Question: at which shear strain between [110] and [001] does the maximum zone-centre phonon frequency without LO shift of BaZrO3 (cubic perovskite) reach 514 cm⁻¹, within 1 cm⁻¹? We answer this with SG4 calculations in VASP 6.6.1. Only the settings 0, +1.5, +3 and +4.5 % are available for runs.

At +1.5 %, the first calculation gives 509 cm⁻¹. Too low so far. We do not yet know which way to move, so we test +4.5 %. This gives 517 cm⁻¹. Drawing a straight line through the last two results gives about +3.4 %. The next run is at +3 %, the nearest option. The result is 513 cm⁻¹. We have our setting. +3 % yields 513 cm⁻¹, within range of 514 cm⁻¹, after three runs.